# Tuning the volume per atom of SrF2 (fluorite) by biaxial strain in the (001) plane

The aim is to find the biaxial strain in the (001) plane at which the volume per atom of SrF2 (fluorite) reaches 15.998 Å³, within 0.020 Å³. This is determined from PBEsol calculations in CP2K. No runs can be made at settings other than -2.25, -1.5, -0.75 and 0 %.

At -0.75 %, the first calculation gives 16.144 Å³.
The next run uses -1.5 % and gives 15.993 Å³. It was chosen because the value so far is too high and stretching a crystal usually gives it more volume.
This is within the tolerance, and the search ends here.
Exactly 15.998 Å³ would correspond to about -1.475 %, by interpolation between runs.